The task is to find the pressure at which the lattice parameter c of Mn2AlB2 (Cmmm) reaches 2.832 Å, within 0.001 Å. This is determined by calculations with MACE-MPA-0 in MACE 0.3.16. Runs are limited to 0, 2.5, 5 and 7.5 GPa.

A first calculation at 5 GPa yields 2.816 Å. The last value is too low. Because pressure usually shortens the lattice parameters, the search moves to 2.5 GPa. The result there is 2.823 Å. The linear estimate is −0.7 GPa. The next run is therefore at 0 GPa, and it gives 2.832 Å. The deviation from the target is within the tolerance, which ends the search.